## Search among crystals of three elements for a target formation energy

This page records a search among 9 crystals of three elements for a formation energy of -1.999 eV/atom, within 0.080 eV/atom. Each candidate is calculated in turn with LDA in SIESTA.

The table below gives the known mean atomic mass of every candidate.

| candidate | structure | mean atomic mass (u) |
|---|---|---|
| Ge3SeS2 | P-3m1 | 60.16 |
| Li3BrO | Pm-3m | 23.34 |
| Al2CuRu | Cmme | 54.64 |
| PtMoTe4 | P-6m2 | 133.57 |
| TiSiC2 | R3m | 24.99 |
| Hf3Si3N8 | Imm2 | 52.27 |
| Y5P2N3 | R-3m | 54.85 |
| Ni3PdSn4 | Pm | 94.67 |
| MgSiO3 | C2/m | 20.08 |

Previous calculations on crystals of three elements mostly show a higher formation energy for those with a higher mean atomic mass. The search was guided accordingly.

First, Al2CuRu is tried, giving -0.505 eV/atom.

The result is above the target. Li3BrO, whose mean atomic mass is lower (23.34 u), is calculated next, and -2.055 eV/atom is obtained.

With this, the sought crystal is found, and no further candidates were calculated.